## A search over pressure for a target volume per atom of Co3Ru3WMo (P-6m2)

This section searches for the pressure that brings the volume per atom of Co3Ru3WMo (P-6m2) to 12.6 Å³, within 0.1 Å³. All runs use PBE in VASP 6.6.1. We can only run the calculations at 0, 5, 10 and 20 GPa.

At 5 GPa, our first run yields 12.8 Å³. The current value is too high, and pressure lowers the volume per atom. The next setting is therefore 10 GPa. It returns 12.6 Å³. The search stops here, with two runs in total, because this value matches 12.6 Å³ closely enough.